## Formation energy as a selection criterion for crystals that contain bismuth

Among 12 crystals that contain bismuth, the one with a formation energy of −2.0152 eV/atom, within 0.0800 eV/atom, is sought. The formation energy is calculated with SevenNet-l3i5 in SevenNet for one candidate at a time. The following table lists the volume per atom of every candidate, as known from earlier calculations.

```
candidate,volume per atom (Å³)
GaNi2Bi (Pmc2_1),16.70
CaAlPbBiO6 (F-43m),12.90
MgBi2O6 (C2/m),14.48
ScAlBi2O6 (P4/mmm),12.20
Sr6GaBiO2 (P4/mmm),27.98
CsRb3Pd2Bi2As2 (Amm2),37.65
Cd3Bi2 (Pn-3m),35.49
Bi4AsBrO4 (C2/m),20.35
InBiF4 (Cmmm),21.74
K2CuBiCl6 (Fm-3m),28.63
Lu2BiN (P4/nmm),21.86
Ca2BiSbO6 (C2/m),14.39
```

Candidates are selected using a trend found in earlier results for crystals that contain bismuth: those with a larger volume per atom mostly have a higher formation energy.

The calculation of MgBi2O6 is carried out first and gives −1.0766 eV/atom. The last result exceeds the target. A candidate with a smaller volume per atom is therefore calculated: ScAlBi2O6 (12.20 Å³), which yields −2.0043 eV/atom. With this result inside the tolerance, the crystal is identified as the one sought, after two runs.